## Searching point defects in crystals that contain silicon for a target gap between filled and empty levels

Which of 8 point defects in crystals that contain silicon has a gap between filled and empty levels of 1.526 eV, within 0.040 eV? Each candidate is calculated in turn. The calculations use HISS in the unnamed code. For each candidate, the distance to the site's neighbours is known from previous calculations. The table collects these values.

```
candidate     crystal structure                      defect  mean distance to neighbours (Å)
Si2N2O                   Cmc2_1  Nb-doped, cell of 40 atoms                             1.95
SiC                      P6_3mc                    4.17% Mo                             2.01
WSi2                     P6_222                    5.56% Sn                             2.69
CdSiP2                    I-42d  Pb-doped, cell of 40 atoms                             2.78
Ag2HgSiSe2S2                 C2   O-doped, cell of 32 atoms                             1.58
BeAg2SiS4                   I-4  Sb-doped, cell of 40 atoms                             2.47
BaSi2                      Pnma  Mn-doped, cell of 24 atoms                             2.61
CaSiO3         cubic perovskite  Bi-doped, cell of 40 atoms                             2.03
```

The candidates are point defects in crystals that contain silicon. For such point defects in crystals that contain silicon, earlier results link a larger distance to the site's neighbours with a smaller gap between filled and empty levels in most cases. The choice relies on this link.

First candidate: Bi-doped CaSiO3. The calculation gives 1.317 eV. This lies below the target. The search moves to a smaller distance to the site's neighbours. The candidate is Nb-doped Si2N2O (1.95 Å), and it gives 3.021 eV. Linear estimate: the target lies at a distance to the site's neighbours of about 2.02 Å. Among those left, SiC with 4.17% Mo is closest, with 2.01 Å. It gives 1.542 eV. It matches the target of 1.526 eV. The search stops after three runs.